This section describes how I searched 11 crystals that contain mercury for a Debye temperature of 207 K (within 4 K), computing the Debye temperature for each candidate in turn with PET-MAD-S 1.6 in UPET.

The following table lists the mean atomic mass of each candidate, which was known before the search.

| candidate | structure | mean atomic mass (u) |
|---|---|---|
| Cu2HgSiSe4 | I-42m | 83.96 |
| Cd2Hg5Se7 | R3m | 127.18 |
| Hg3SnTe2Se2 | Pmmm | 141.70 |
| MgCdHgTe3 | P3m1 | 120.02 |
| Zn2CdHgS4 | P3m1 | 71.50 |
| Cd5HgTe4Se2 | P3m1 | 119.25 |
| HgSe | zinc blende | 139.78 |
| Mg2Zn2HgSe5 | I-4m2 | 77.48 |
| Mg2CdHg2Te5 | C222 | 120.02 |
| MgHg4Se5 | I-4m2 | 122.15 |
| ZnHgSeS | R3m | 94.25 |

Earlier results for crystals that contain mercury show that those with a higher mean atomic mass mostly have a lower Debye temperature. I used this to guide the choice of the next candidate.

The Debye temperature of Cu2HgSiSe4, the first candidate, is 238 K. Because this is too high, I picked ZnHgSeS next, with a higher mean atomic mass (94.25 u). The calculation yields 205 K. With this result, the crystal meets the target value 207 K, and no further candidates were needed.